# Finding a wanted band gap among crystals that contain tantalum

Among 10 crystals that contain tantalum, I wanted to find one with a band gap of 1.4 eV, allowing 0.1 eV. Rather than calculating all of them, I computed the band gap with PBE in Quantum ESPRESSO 7.5 for one candidate after another. I did not relax the structures with the method used for the properties but beforehand, with LDA. The following table shows the mean atomic mass for each candidate, known in advance.

| candidate | structure | mean atomic mass (u) |
|---|---|---|
| LiTaNbAgO6 | R3 | 48 |
| Ta4Ge3C | P-43m | 119 |
| Sc2TaNbO8 | P2 | 41 |
| YTaGe2O6 | Fm-3m | 51 |
| TaAlGe2O6 | Fm-3m | 45 |
| TaNbO5 | Pmn2_1 | 51 |
| TaAlPb2O6 | P4/mmm | 72 |
| Ba2LaTaO6 | P4/mmm | 69 |
| TaCo3CuW | R3m | 101 |
| KLiTaNbO6 | R3 | 42 |

For crystals that contain tantalum, previous results indicate that the band gap is mostly smaller when the mean atomic mass is higher. This tells me which candidate to take next.

I began with TaAlGe2O6, for which the band gap comes out as 2.1 eV.

Since the value exceeds the target, the next candidate should have a higher mean atomic mass. I chose YTaGe2O6 (51 u) and obtained 1.4 eV.

This is the crystal I was looking for, so the search ends here, after two runs.